## Finding the biaxial strain in the (010) plane that gives Al2GaP3 (C222) a chosen minimum direct gap

The task is to find the biaxial strain in the (010) plane at which Al2GaP3 (C222) has a minimum direct gap of 1.313 eV, to within 0.010 eV. The calculations use PBEsol in VASP 6.6.1. Only the following settings are available for runs: -3, -2, -1 and 0 %.

The run at -1 % comes first and gives 1.403 eV. The first value lies above the target. To learn which way to move, we add a run at -3 %, giving 1.217 eV.

From a straight line through the last two points we estimate -2.0 %. The closest setting available is -2 %, giving 1.312 eV. The value falls within the tolerance, so no further runs are needed. In all, the search took three runs.

The following table gathers each run mentioned above, arranged in the order in which it was made.

| strain (%) | minimum direct gap (eV) |
|---|---|
| -1 | 1.403 |
| -3 | 1.217 |
| -2 | 1.312 |